The strain along [010] under uniaxial stress is sought at which the mean nearest-neighbour distance of MnFe3Ge8 (C222) reaches 2.4627 Å, within 0.0004 Å. This is answered by calculations with LDA in the unnamed plane-wave code. Available settings: -2, -1, 0, +1 and +2 %. No other settings can be run.

First, 0 % is tried. It gives 2.4646 Å. −1 % is chosen next. The reason is that the current value is too high and stretching a crystal usually moves its atoms apart. The run at −1 % gives 2.4627 Å. The target of 2.4627 Å is therefore reached within the tolerance. The search stops here.